**Selecting from crystals that contain magnesium by their effective electron mass**

The aim is to find, among 14 crystals that contain magnesium, a crystal whose effective electron mass is 0.49 mₑ within 0.01 mₑ. We calculate one candidate after another, using r2SCAN+D4 in VASP. All structures used here had first been relaxed with r2SCAN. For each candidate, the band gap is available from previous calculations and is listed below.

| candidate | structure | band gap (eV) |
|---|---|---|
| MgHg4S5 | I-4 | 0.57 |
| MgInSiN3 | Cc | 2.52 |
| SrMgO2 | Pnma | 4.37 |
| Mg5Te3Se2 | Cm | 2.83 |
| Mg3Zn2CdO6 | P3m1 | 1.42 |
| Mg5Cd6HgTe6S6 | P31m | 0.88 |
| MgZnIn2Si2N6 | P1 | 2.26 |
| Mg5ZnO6 | P-6m2 | 3.27 |
| MgCdS2O8 | Amm2 | 4.59 |
| Mg3Zn2CdTe6 | P3m1 | 1.63 |
| Mg7HgTe8 | Pm | 1.74 |
| Mg3Zn2CdSe6 | P3m1 | 1.85 |
| MgCd2HgS4 | I-42m | 1.61 |
| Mg2Zn2CdO5 | Imm2 | 1.65 |

Among crystals that contain magnesium, a larger band gap has mostly gone together with a larger effective electron mass in earlier results. This helps us decide which candidate to try. Starting with MgZnIn2Si2N6, we get 0.27 mₑ. Too low, so we move to a larger band gap and try MgCdS2O8 (4.59 eV). Its result is 0.49 mₑ. So this is the crystal in question, and no further candidates need to be checked.